A search over the share of Sn replaced by Ge for a desired lattice parameter c in Sn2SeS3 (R-3m)

At which share of Sn replaced by Ge does the lattice parameter c of Sn2SeS3 (R-3m) come to 17.6792 Å, within a tolerance of 0.0400 Å? Calculations with LDA, carried out in the unnamed code, are used to answer this. Runs were possible at 0, 25, 50, 75 and 100 % only, and the discussion below is confined to these settings.

The search begins at 50 %, where the result is 17.4961 Å. The value lies below the target. To establish the direction of the dependence, the calculation is repeated at 75 %, where the result is 17.4029 Å. Drawing a straight line through the two most recent results, the target would be met at approximately 1 %. The calculation is therefore made at 0 %, the nearest available setting, and gives 17.6743 Å. As this value is within the tolerance of the target, the search is concluded, having required three runs in total.